**Target ionisation energy: a search among films with (10-10) faces**

The aim is to find, among 14 films with (10-10) faces, one with an ionisation energy of 4.5 eV within 0.1 eV. Candidates are calculated one by one using PBE+D3(BJ) in CP2K. These calculations start from structures that had already been relaxed with PBEsol. The band gap of each candidate is known from earlier calculations and is listed below.

```
candidate          crystal structure                     film  band gap (eV)
AlN(10-10)                  wurtzite                    5.4 Å          2.555
BaCl2(10-10)                       –  14 Å, Cl at the surface          4.714
Ba3ICl5(10-10)                     –   14 Å, I at the surface          3.591
Ge3Sn(10-10)                   P-3m1          7.2 Å, H-capped          0.651
Ba3BrCl5(10-10)                    –  14 Å, Br at the surface          4.459
BaNaBi(10-10)                  P-62m                   22.3 Å          0.327
GaAs(10-10)                 wurtzite                    6.9 Å          1.096
CdPbS2(10-10)                   R-3m                    4.6 Å          1.409
Ba3Cl5F(10-10)                     –   14 Å, F at the surface          4.906
ZnO(10-10)                  wurtzite                    8.4 Å          1.061
ZnTe(10-10)                 wurtzite                   11.1 Å          1.713
SiC(10-10)                    P6_3mc          5.3 Å, H-capped          3.287
Al2GaInO6(10-10)               P-3m1                    5.5 Å          1.729
AlGa3In2N6(10-10)               P31m                    9.9 Å          1.251
```

The choice of candidate is guided by earlier results for films with (10-10) faces: in these, the band gap and ionisation energy mostly rise together, so a larger band gap points to a higher ionisation energy.

For the first candidate, CdPbS2(10-10), the result is 5.2 eV.

The result lies above the target. We therefore move to a smaller band gap and try BaNaBi(10-10) (0.327 eV), which gives 2.6 eV.

A linear estimate from the last two results suggests a band gap of roughly 1.118 eV. The nearest remaining candidate is GaAs(10-10), at 1.096 eV, which yields 5.0 eV.

From the last two results, a linear estimate places the target at about 0.936 eV in band gap. Among those left, ZnO(10-10) is nearest, with 1.061 eV, and returns 5.8 eV.

This goes against expectation: ZnO(10-10) brings the value further from the target, so factors other than the band gap play a part. The search proceeds. As the value exceeds the target, a crystal with a smaller band gap is chosen next. This is Ge3Sn(10-10), at 0.651 eV, and the result is 4.5 eV.

That matches the target within the tolerance, and the search stops.